Task: among 12 crystals that contain lead, find one with an elastic constant C44 of 25 GPa to within 4 GPa. Candidates are calculated one after another with MACE-MPA-0+D3(BJ) in MACE 0.3.16. The table below gives the formation energy of each candidate, taken from earlier calculations.

| candidate | formation energy (eV/atom) |
|---|---|
| Ba2ZrPbO6 (P4/mmm) | −2.70 |
| Ba2SnPbO6 (Fm-3m) | −2.19 |
| BaSr2Ti4PbO12 (P4/mmm) | −3.15 |
| CsRbPb2Cl6 (P4/mmm) | −1.69 |
| SnPbBi2O6 (R3) | −1.50 |
| Si3Ge6SnPb2 (P31m) | 0.19 |
| Ba2TiPbO6 (P4/mmm) | −2.60 |
| ZnPb3O4 (I4mm) | −1.23 |
| Pb4BiSb3O14 (R-3m) | −1.19 |
| HfTiPb2O6 (P4/mmm) | −2.62 |
| ZrSiGePbO8 (I-4) | −2.34 |
| HfAl2PbO6 (P4/mmm) | −2.72 |

The choice is guided by earlier results for crystals that contain lead, where a higher formation energy mostly came with a lower elastic constant C44.

The first run is ZrSiGePbO8, giving 56 GPa. Too high, so we chose SnPbBi2O6, with a higher formation energy of −1.50 eV/atom. It gives 26 GPa. That matches 25 GPa within the tolerance, so this is our crystal.